### Selecting from films that contain carbon by ionisation energy

Among 13 films that contain carbon, the search is for one with an ionisation energy of 5.09 eV within 0.03 eV, using PBE calculations in VASP, one candidate at a time.

Earlier calculations give the band gap of each candidate, as listed below.

```
candidate       crystal structure             film  band gap (eV)
SiGe2C3(010)                   Cm            6.4 Å          0.281
Si3Ge5C2(010)                  Cm            7.3 Å          0.331
SiPbC2(11-20)              P6_3mc            3.4 Å          0.525
Li2CO3(001)                  C2/c           11.5 Å          5.012
GePb4C3(11-20)               P3m1            3.9 Å          0.654
GeSiC2(110)                 I-42d  9.5 Å, H-capped          2.180
HfC(0001)                P6_3/mmc           11.6 Å          0.356
Al2CO(11-20)                P-6m2            5.2 Å          1.743
SiSnC2(11-20)                P3m1            5.0 Å          0.000
GeSn3C2(11-20)               P3m1            7.6 Å          0.308
Si3C(100)                    Fmm2            8.5 Å          0.417
SiC(110)              zinc blende  9.2 Å, H-capped          2.027
Si3Ge2C(100)                 Imm2            3.6 Å          0.818
```

In earlier results for films that contain carbon, the ionisation energy is mostly higher where the band gap is larger. This is used to choose the next candidate.

A first calculation, for Si3C(100), yields an ionisation energy of 4.88 eV. Too low. Next comes Si3Ge2C(100), whose band gap is larger, at 0.818 eV, and its result is 4.98 eV. The last two results, joined by a straight line, point to a band gap near 1.259 eV. Next is Al2CO(11-20), whose band gap of 1.743 eV is closest, and it gives 4.83 eV. This does not follow the rule of thumb: Al2CO(11-20) lies further from the target than before, so more than the band gap is involved. The search continues. Since the result is below the target, the next candidate has a larger band gap. The choice is SiC(110) (2.027 eV), which gives 5.09 eV. Here the search stops, since this crystal meets the target within the tolerance.